How the share of Mg replaced by Zn must be set to reach the wanted lattice parameter c in MgCN2 (R-3m)

We seek the share of Mg replaced by Zn at which MgCN2 (R-3m) has a lattice parameter c of 14.055 Å (tolerance 0.005 Å). The lattice parameter c is calculated with HSE06, using the unnamed plane-wave code. We may carry out runs at 0, 25, 50, 75 and 100 % and at no intermediate or additional settings.

The first run, at 0 %, gives 14.092 Å. The first run, at the outermost setting, gave a value that is too high. With that, the search can only move in one direction. Next comes 50 %, with a result of 14.052 Å. This falls within the tolerance, which ends the search.